From a set of 13 films with (11-20) faces, a crystal with an ionisation energy of 4.485 eV is sought, with a tolerance of 0.070 eV. The ionisation energy is computed for one candidate at a time using MS2 in VASP 6.6.1. The geometries were taken from an earlier relaxation carried out with PBE. The band gap of each candidate is known from earlier calculations and is listed below.

| candidate | crystal structure | film | band gap (eV) |
|---|---|---|---|
| Mg3Se2S(11-20) | P3m1 | 8.3 Å | 3.4 |
| YScO3(11-20) | P3m1 | 7.1 Å | 3.1 |
| GaInP2(11-20) | R3m | 8.1 Å | 1.6 |
| Al5As4P(11-20) | R3m | 4.0 Å | 2.4 |
| NaAuTe(11-20) | P6_3/mmc | 7.1 Å | 1.7 |
| GeSnTeSe(11-20) | R3m | 4.2 Å | 1.1 |
| LaAuO2(11-20) | R-3m | 7.8 Å | 2.6 |
| CaCd2As2(11-20) | P-3m1 | 6.7 Å | 0.4 |
| GeTe(11-20) | R3m | 12.7 Å | 0.7 |
| AlBiO3(11-20) | R3c | 10.8 Å | 2.4 |
| Na2BrCl(11-20) | R-3m | 10.4 Å | 4.4 |
| TiSiC2(11-20) | P3m1 | 9.7 Å | 1.1 |
| AlGa2As3(11-20) | P3m1 | 8.1 Å | 1.3 |

For films with (11-20) faces, previous results indicate that the ionisation energy is mostly higher where the band gap is larger. The next candidate is chosen on this basis.

For GeTe(11-20), the first crystal considered, the calculation gives 4.886 eV. This is too high, so a crystal with a smaller band gap is chosen next: CaCd2As2(11-20), with a band gap of 0.4 eV. It gives 4.492 eV. This is the crystal that was sought, and the search concludes here.